For TaVO5 (Pm), the question is which pressure brings the lattice parameter a to 3.7598 Å, within 0.0030 Å. Runs with PET-MAD-S 1.6 in UPET 0.3.1 settle it. Only a discrete set of settings can be examined here, namely 0, 1.5, 3 and 4.5 GPa.

A first calculation at 4.5 GPa yields 3.7410 Å.

It helps here to recall that pressure usually shortens the lattice parameters. The value obtained so far is too low, so the next run uses 1.5 GPa, on the side this indicates, and yields 3.7816 Å.

A linear estimate from the last two runs places the target near 3.1 GPa. We take the nearest available setting, 3 GPa, and obtain 3.7610 Å.

With this result inside the tolerance, the search is complete. It took three runs.